Determination of the pressure that yields a target volume per atom in Tl4Pt (Im-3m)

The aim is to identify the pressure for which Tl4Pt (Im-3m) exhibits a volume per atom of 28.5 Å³ within 0.1 Å³. The calculations employ r2SCAN as implemented in VASP 6.6.1. The available runs are restricted to settings of 0, 1, 2, 3 and 4 GPa.

We begin at 0 GPa, which gives 29.2 Å³.

The current value is too high. As pressure lowers the volume per atom, the appropriate next setting is 2 GPa, for which the calculation returned 27.9 Å³.

A straight line through the last two runs reaches the target at approximately 1.1 GPa. The nearest available setting, 1 GPa, gives 28.5 Å³.

With this result inside the tolerance, the search is complete after three runs in total.